# CuO2 (Fd-3m): biaxial strain in the (001) plane for a specified mean nearest-neighbour distance

For CuO2 (Fd-3m), the biaxial strain in the (001) plane giving a mean nearest-neighbour distance of 1.931 Å, within 0.001 Å, is located through CHGNet 0.3.0 calculations in the chgnet package. Runs are possible only at 0, +0.75, +1.5 and +2.25 %.

Starting at 0 % gives 1.940 Å.

The first run already used a setting at the end of the range, and its value came out too high. That leaves only the settings on one side of it, so the next run uses +1.5 %. It gives 1.936 Å.

The last step went the right way but not far enough. The next run, at +2.25 %, gives 1.931 Å.

The result lies within the tolerance, and no further runs are needed.